A minimum direct gap of 0.8 eV, within 0.1 eV, was sought among 9 crystals that contain tin by calculating one candidate at a time with LDA (VWN) in FLEUR. Prior to these calculations, the structures were relaxed with rVV10. The mean atomic mass of each candidate is already known and is listed below.

\begin{tabular}{lr}
\hline
candidate & mean atomic mass (u) \\
\hline
SnO (Pmn2\_1) & 67.4 \\
GeSnS2 (Pmn2\_1) & 63.9 \\
Sn4TeSeS2 (Pm) & 93.2 \\
CdSnO2 (P4mm) & 65.8 \\
GeSnTe2 (Pmn2\_1) & 111.6 \\
SnBiSbTe4 (R3m) & 137.1 \\
SnS2 (R-3m) & 60.9 \\
Sn2SeS (Amm2) & 87.1 \\
ZrSn3Se8 (P-3m1) & 89.9 \\
\hline
\end{tabular}

Earlier results for crystals that contain tin show that those with a higher mean atomic mass mostly have a smaller minimum direct gap. This relation was used to guide the choice of candidates.

1. First, GeSnTe2 was calculated, yielding a minimum direct gap of 0.4 eV.
2. Too low a result led to the choice of a crystal with a lower mean atomic mass, namely Sn4TeSeS2 (93.2 u), which yielded 0.8 eV.

Since the result corresponds to the target of 0.8 eV, this crystal was taken as the one sought.